This search covers 15 crystals of the Cu3Au type. The target is an elastic constant C11 of 123.1 GPa, with a tolerance of 10.0 GPa, and I calculate the candidates singly with PBE in GPAW. Here are the known values of the mean nearest-neighbour distance for the candidates, taken from earlier calculations.

| candidate | mean nearest-neighbour distance (Å) |
|---|---|
| YZr3 | 3.2722 |
| GaPt3 | 2.7863 |
| Al3Ni | 2.7206 |
| ScPt3 | 2.8319 |
| NaPb3 | 3.4933 |
| ScGa3 | 2.9174 |
| InPt3 | 2.8615 |
| Pd3Ru | 2.7605 |
| InCd3 | 3.2199 |
| MgAg3 | 2.9417 |
| HfAg3 | 2.9985 |
| MnPd3 | 2.7733 |
| HfRh3 | 2.7951 |
| PtW3 | 2.8185 |
| AlPt3 | 2.7721 |

To choose the next candidate, I relied on earlier results for crystals of the Cu3Au type: in these, a larger mean nearest-neighbour distance mostly comes with a lower elastic constant C11.

1. First I calculated ScPt3, and the elastic constant C11 is 286.4 GPa.
2. The value is above the target. I therefore chose InCd3, with its larger mean nearest-neighbour distance of 3.2199 Å, and got 58.5 GPa.
3. The value is below the target. I therefore chose HfAg3, with its smaller mean nearest-neighbour distance of 2.9985 Å, and got 117.9 GPa.

This crystal is the one that matches the target of 123.1 GPa, so the search is complete.